For ZrGe2SnO6 (R3m), the biaxial strain in the (10-10) plane is varied until the volume per atom comes to 14.01 Å³ within 0.02 Å³. Runs use GPAW 26.7.0 with PBEsol. Runs are possible only at -1, 0, +1 and +2 %.

Starting at -1 %, the result is 13.71 Å³. So far the value is too low. Given that stretching a crystal usually gives it more volume, +1 % is run next and produces 14.02 Å³.

The tolerance is met, which completes the search after two runs. By interpolation, the setting for exactly 14.01 Å³ is about +0.94 %.